At which isotropic strain does the pressure of SiGe (wurtzite) reach -9.1 GPa, within 0.2 GPa? Calculations with r2SCAN in the unnamed code should answer this. Calculations can be done at -2.87, +3.92, +4.3, +4.7 and +5.25 % and at no other setting.

The first run, at +3.92 %, gives -7.5 GPa. We are too high at the moment. Since compressing the lattice raises the pressure, +4.7 % is the sensible next step. It comes out at -8.5 GPa. A straight line through the last two runs reaches the target at about +5.17 %. The nearest available setting is +5.25 %, which gives -9.1 GPa. This meets the target, and we stop.